### Tuning the Fermi velocity of PbSe (CsCl type) by pressure

Using r2SCAN in the unnamed plane-wave code, we looked for the pressure at which the Fermi velocity of PbSe (CsCl type) comes to 5.05 ×10⁵ m/s, allowing a deviation of 0.10 ×10⁵ m/s. The available runs are restricted to 0, 2, 4 and 6 GPa, and intermediate settings were not computed.

The first run, at 0 GPa, gives 4.29 ×10⁵ m/s.

With the first run at an extreme setting giving too low a value, there was only one way to go, and 4 GPa was run next, giving 5.32 ×10⁵ m/s.

Since the results at 0 GPa and 4 GPa bracket the target, the next run was at 2 GPa, in between. It gives 4.82 ×10⁵ m/s.

No setting meets the tolerance. The target of 5.05 ×10⁵ m/s lies between the results at the neighbouring settings 2 GPa and 4 GPa, but neither is close enough. The nearest is 2 GPa, with 4.82 ×10⁵ m/s, and a straight line between the two results reaches the target at about 2.9 GPa.